Which pressure brings the density of BaO (rock salt) to 6.12 g/cm³, within 0.03 g/cm³? The answer is sought with TPSS in VASP 6.6.1. Calculations are available only at the following settings: 0, 2, 4 and 8 GPa.

A first calculation at 8 GPa yields 6.52 g/cm³.

The value so far is too high. Since pressure raises the density, the next run moves to 2 GPa, which gives 6.13 g/cm³. This lies within the tolerance of the target, so the search ends after two runs.